# Finding the biaxial strain in the (001) plane that gives CaPd2As2 (I4/mmm) the wanted density of states near the Fermi level

We look for the biaxial strain in the (001) plane at which CaPd2As2 (I4/mmm) has a density of states near the Fermi level of 0.46 states/eV per atom, within 0.01 states/eV per atom, and run rSCAN calculations in VASP 6.6.1 to find it. We pick the answer from -4.5, -3, -1.5 and 0 %, because those are the only settings we can run.

At 0 %, the first calculation yields 0.37 states/eV per atom. We begin at the edge of the range and get a value that is too low. This leaves one direction open, so we continue with -3 % and obtain 0.41 states/eV per atom. The last step goes the right way but not far enough, so we continue to -4.5 %. It gives 0.46 states/eV per atom. With this result inside the tolerance, the search is complete.

All runs from this page appear in the following table in the order in which they were made.

```
strain (%),DOS within 0.2 eV of the Fermi level (states/eV per atom)
0,0.37
-3,0.41
-4.5,0.46
```